Which of the crystals that contain magnesium has the band gap we want

I used PBE in the unnamed plane-wave code to find which of 12 crystals that contain magnesium reaches a band gap of 2.578 eV. The tolerance was 0.090 eV, and each run covered one candidate.

The formation energy of every candidate is already known from earlier calculations. I have listed them below.

| candidate | structure | formation energy (eV/atom) |
|---|---|---|
| Mg2Zn3CdO6 | C2 | -1.73 |
| Mg6TeSe4S | P3m1 | -1.21 |
| MgSnBi2O6 | Cm | -1.56 |
| MgZn3Cd2O6 | C2 | -1.45 |
| Mg2Al3InS8 | R-3m | -1.09 |
| MgZnAl3InO8 | Cm | -2.41 |
| Ba4MgZr5O15 | Cmmm | -3.12 |
| Sr2MgWO6 | I4/m | -2.75 |
| Mg2TaAlO6 | Fm-3m | -2.45 |
| Mg3HgSeS3 | P3m1 | -1.06 |
| MgZnCd2S4 | Amm2 | -0.85 |
| Sr3Mg3N4 | P2/m | -0.53 |

The choice was guided by earlier results for crystals that contain magnesium. In those, a higher formation energy mostly came with a smaller band gap.

I started with Mg3HgSeS3, which gives 1.224 eV.

The result is below the target. I moved to a crystal with a lower formation energy, MgZnAl3InO8 with -2.41 eV/atom. It comes out at 2.585 eV.

That settles it, after two runs in total.